**Locating the biaxial strain in the (001) plane that gives Si5Sn (I-4m2) a chosen strain normal to the plane**

For Si5Sn (I-4m2), the question is which biaxial strain in the (001) plane gives a strain normal to the plane of -1.9 %, to within 0.3 %. It is answered with PET-MAD-S 1.6 calculations in UPET 0.3.1. No settings other than -3, -1.5, +1.5 and +3 % are available for calculation.

Starting at -1.5 % gives 1.3 %. +1.5 % is chosen next because the value is too high and a crystal that is stretched in a plane usually gets thinner across it. It gives -1.3 %. The last step helped but did not reach the target. The next run, at +3 %, gives -2.7 %. The target of -1.9 % sits between the results for +1.5 % and +3 %, two neighbouring settings, and neither is close enough. +1.5 % gives the nearer value, -1.3 %. A linear fit between the two suggests about +2.1 %.